Which of these 14 films with (10-10) faces reaches an electron affinity of 3.6 eV, within 0.1 eV? We find out by running PBE0@PBE in GPAW on one candidate after another. The structures used here had already been relaxed with PBE. The table lists the band gap of each candidate, as known from earlier calculations.

```
candidate        crystal structure                     film  band gap (eV)
SiC(10-10)                  P6_3mc         10.7 Å, H-capped          4.218
MgTe(10-10)                 P6_3mc                    4.0 Å          4.273
MgCd2O3(10-10)               P-3m1                    5.6 Å          2.552
ZnTe(10-10)               wurtzite                    3.8 Å          3.664
AlGa5N6(10-10)                P31m                    4.8 Å          3.245
CdS(10-10)                wurtzite                   18.2 Å          2.826
Zn3TeSe2(10-10)                  –  10 Å, Te at the surface          2.647
GaAs(10-10)               wurtzite                   10.5 Å          2.189
BN(10-10)                 wurtzite                    4.4 Å          6.228
GaN(10-10)                wurtzite                   11.2 Å          3.304
C(10-10)                  P6_3/mmc         13.1 Å, H-capped          3.326
SiGe(10-10)               wurtzite          3.4 Å, H-capped          2.966
Al5GaN6(10-10)                P31m                    9.4 Å          4.742
ZnSe(10-10)                      –  10 Å, Se at the surface          3.348
```

We can use a trend from earlier results. For films with (10-10) faces, the electron affinity is mostly smaller where the band gap is larger. The first candidate, Al5GaN6(10-10), comes out at 2.4 eV. The value is too low. Going to a smaller band gap, the next candidate is ZnTe(10-10) at 3.664 eV, giving 2.7 eV. Below the target, so we choose CdS(10-10), whose band gap of 2.826 eV is smaller, and obtain 4.2 eV. A linear estimate from the last two results points to a band gap of roughly 3.161 eV. The closest remaining candidate is AlGa5N6(10-10), at 3.245 eV, which gives 3.5 eV. This is the crystal we were looking for, found after four runs.